## Screening of crystals of space group R3m for a set Debye temperature

The aim is to find, among 12 crystals of space group R3m, one with a Debye temperature of 322.99 K, within 6.00 K. Candidates are calculated one at a time with PBE in GPAW.

Values of the mean nearest-neighbour distance from earlier calculations are collected below for all candidates.

```
candidate  mean nearest-neighbour distance (Å)
CuAgBr2                                   2.54
ZrHfPb2O6                                 2.12
Zn2TeSe                                   2.53
Zn2TeS                                    2.44
GaAlSb2                                   2.69
GeTe                                      2.85
GeS                                       2.56
In2AsP                                    2.60
GaBSbAs                                   2.25
BeSnAs2                                   2.41
GeSe                                      2.67
Si6SnC                                    2.18
```

The choice is guided by earlier results for crystals of space group R3m: those with a larger mean nearest-neighbour distance mostly have a lower Debye temperature. For the first candidate, Zn2TeS, the result is 263.37 K. Too low. Next comes GaBSbAs, whose mean nearest-neighbour distance is smaller at 2.25 Å, and it gives 377.66 K. The last two results, joined by a straight line, suggest a mean nearest-neighbour distance near 2.34 Å. Next is BeSnAs2 (2.41 Å), the closest remaining, with 319.80 K. That value lies within the tolerance, and the search among crystals ends here after three runs.